At which biaxial strain in the (0001) plane does the minimum direct gap of Si4SnC5 (P3m1) reach 3.895 eV, within 0.006 eV? Calculations with PBE0@PBE in GPAW answer this. Before these calculations, the structures were relaxed with PBEsol. Calculations can be run only at the settings -0.8, 0, +0.8 and +1.6 %, so the answer has to be taken from among these values.

A first run is made at 0 %. It gives 3.880 eV. The value is too low, but one run alone does not show the direction. A run at +0.8 % follows and gives 3.908 eV. Between 0 % and +0.8 %, two neighbouring settings, the result passes the target of 3.895 eV, yet neither run lands within the tolerance. The best available setting is +0.8 %, which gives 3.908 eV. Joining the two results with a straight line suggests about +0.43 %.